# Screening crystals that contain scandium by minimum direct gap

Which of 11 crystals that contain scandium has a minimum direct gap of 1.95 eV, within 0.10 eV? The minimum direct gap is calculated with PBEsol in the unnamed code for one candidate at a time. For each candidate the formation energy is already known from earlier work of this kind and appears in the table that follows.

| candidate | formation energy (eV/atom) |
|---|---|
| ScAlGa2O6 (R3) | -2.6102 |
| Y2ScAu3O6 (C2/m) | -2.2558 |
| ScGa2InS6 (Imm2) | -0.8637 |
| ScGaN2O8 (P-4) | -1.0068 |
| ScIn5N6 (P31m) | -0.2814 |
| ScGaO3 (R3c) | -2.7369 |
| ScTaO4 (P2_1) | -3.2523 |
| ScAl2InN4 (P3m1) | -1.0747 |
| La2Sc2Ga2InN7 (Imm2) | -0.8402 |
| Sc2TeS2 (Immm) | -1.7171 |
| LaSc2S4Br (P4/mmm) | -1.9017 |

Since earlier results for crystals that contain scandium mostly pair a higher formation energy with a smaller minimum direct gap, the candidates are chosen accordingly. ScTaO4 is taken first, with a result of 3.21 eV. Too high a result calls for a higher formation energy. The choice falls on Y2ScAu3O6, whose formation energy is -2.2558 eV/atom, and it gives 2.28 eV. A linear estimate from the last two results places the target near a formation energy of -1.9022 eV/atom. The closest remaining candidate is LaSc2S4Br, at -1.9017 eV/atom, which yields 0.68 eV. After three runs, the search closes without a crystal of the required kind. The rule applied throughout, together with the values obtained, points to a formation energy between -2.2558 eV/atom and -1.9017 eV/atom, yet no remaining candidate lies in that range. Of the computed crystals, Y2ScAu3O6 comes nearest, with 2.28 eV.